The question is which strain along [001] under uniaxial stress brings the band gap of ZnHg2Te3 (C2) to 0.35 eV, within 0.01 eV. Runs with PBEsol in GPAW 26.7.0 are used to find it. The search is restricted to -0.5, 0, +0.5 and +1 %, since runs are possible at these settings alone.

The initial setting is 0 %. It gives 0.32 eV.

The value falls short of the target. A second setting, +0.5 %, is tried to see how the result responds. It gives 0.29 eV.

The last two runs suggest, by a linear estimate, a setting of about -0.50 %. The closest available one is -0.5 %. It gives 0.35 eV.

At -0.5 %, the value 0.35 eV lies within the tolerance. The search ends after three runs.